In this example, runs with PBE in GPAW 26.7.0 are made at different settings of biaxial strain in the (0001) plane until the density of MgCdTeS (P3m1) lies within 0.007 g/cm³ of 4.153 g/cm³. The admissible settings are 0, +1, +2 and +3 %, and no values between them are computed.

A first calculation at +2 % gives 4.055 g/cm³. So far the value is too low. It is known that stretching a crystal usually lowers its density. The search therefore moves to 0 %, with the result 4.151 g/cm³. This meets the target of 4.153 g/cm³ within the tolerance. The search is complete.